# Selecting one of the crystals of space group C2 by its band gap

The task is to find, among 10 crystals of space group C2, one with a band gap of 1.18 eV ± 0.20 eV. Candidates are calculated one after another with r2SCAN+rVV10 in the unnamed code. Before the search starts, the mean nearest-neighbour distance of the candidates is already available from earlier calculations. The values are collected here.

| candidate | mean nearest-neighbour distance (Å) |
|---|---|
| Li4ZrCO6 | 1.6886 |
| Li4VCO6 | 1.6566 |
| ZrPtSi2Ge2 | 2.6134 |
| Li4HfCO6 | 1.6883 |
| AuPtSn6Bi2 | 2.8291 |
| AgAuSn6Bi2 | 2.8994 |
| NbI2O | 2.3370 |
| Li4TiCO6 | 1.6568 |
| Pd5PtC2 | 2.0492 |
| Li4GeCO6 | 1.6359 |

Among crystals of space group C2, a larger mean nearest-neighbour distance has mostly gone together with a smaller band gap in earlier results. The search uses this as a guide. Starting with Li4GeCO6, the calculated band gap is 5.01 eV. The value is too high, so the search turns to a larger mean nearest-neighbour distance: NbI2O, at 2.3370 Å, gives 1.05 eV. This value satisfies the tolerance, and the search among the crystals stops with this one.